## Searching films with (010) faces for a target ionisation energy

Goal: find among 10 films with (010) faces one with an ionisation energy of 6.103 eV within 0.100 eV. Candidates are calculated one after another using PBE in SIESTA 5.4.2.

The following table gives the band gap of each candidate. All values come from earlier calculations.

| candidate | crystal structure | film | band gap (eV) |
|---|---|---|---|
| BaSrCuO3(010) | Imm2 | 8.1 Å | 0.51 |
| CaMgC4(010) | Cm | 5.5 Å | 2.44 |
| GeSnO4(010) | P2_1/c | 5.0 Å | 1.22 |
| TaGaO4(010) | Pmc2_1 | 10.0 Å | 2.83 |
| AlGa5As6(010) | Cm | 12.2 Å | 1.06 |
| MgMnS2(010) | Cm | 3.6 Å | 0.58 |
| Si3GeSn2(010) | Cm | 6.2 Å, H-capped | 1.28 |
| SiO2(010) | Pna2_1 | 10.7 Å | 3.83 |
| BiSb3Te4Se2(010) | Cm | 4.2 Å | 1.49 |
| YTaPb2O6(010) | Amm2 | 9.3 Å | 2.48 |

The search relies on earlier results for films with (010) faces. In these, the ionisation energy is mostly higher where the band gap is larger. The first candidate is MgMnS2(010). Its ionisation energy comes out as 4.412 eV. Too low. So the next pick has a larger band gap. BiSb3Te4Se2(010), with 1.49 eV, gives 4.960 eV. That is too low. Next comes a crystal with a larger band gap: CaMgC4(010), at 2.44 eV. It gives 5.658 eV. A straight line through the last two results puts the target at a band gap of about 3.05 eV. TaGaO4(010) comes nearest among those left, at 2.83 eV. It gives 7.467 eV. Linear estimate: band gap about 2.54 eV. Closest left: YTaPb2O6(010), at 2.48 eV. Value: 5.908 eV. Search closed with no hit. Lower bound on band gap: 2.48 eV. Upper bound: 2.83 eV. Both come from the results so far and the rule behind the search. The untried candidates all lie outside these bounds. Nearest result: YTaPb2O6(010), 5.908 eV.